We screen 11 crystals of space group R-3m for a transverse speed of sound of 3.13 km/s, with a tolerance of 0.06 km/s. Each calculation uses PBEsol in SIESTA and treats a single candidate.

The following table lists the mean nearest-neighbour distance of every candidate from earlier calculations.

| candidate | mean nearest-neighbour distance (Å) |
|---|---|
| Lu2C | 2.38 |
| Pb2SeS | 3.00 |
| Cu2BrCl | 2.55 |
| LiInO2 | 2.22 |
| BP | 1.88 |
| Ca2PI | 2.95 |
| CdSnAs2 | 2.83 |
| Li4BrN | 2.12 |
| CsCrS2 | 2.66 |
| Sn2SeS | 2.92 |
| Ge2SeS | 2.73 |

Among crystals of space group R-3m, those with a larger mean nearest-neighbour distance mostly have a lower transverse speed of sound, according to earlier results. The search uses this trend.

The search begins with Pb2SeS. Its transverse speed of sound is 2.00 km/s. The result is too low. We therefore pick a crystal with a smaller mean nearest-neighbour distance: CsCrS2, at 2.66 Å. It gives 2.78 km/s. The last two results define a straight line. It meets the target at a mean nearest-neighbour distance of roughly 2.51 Å. We take Cu2BrCl (2.55 Å), the nearest candidate left, and obtain 1.45 km/s. Contrary to the trend, Cu2BrCl takes us further from the target. This shows that the mean nearest-neighbour distance does not decide everything. We continue. Since the value is below the target, we try Li4BrN, with a smaller mean nearest-neighbour distance of 2.12 Å. This gives 3.47 km/s. A linear estimate from the last two results suggests a mean nearest-neighbour distance near 2.19 Å. The closest remaining candidate is LiInO2, with 2.22 Å. Its result is 3.15 km/s. It matches 3.13 km/s within the tolerance. The search ends after five runs.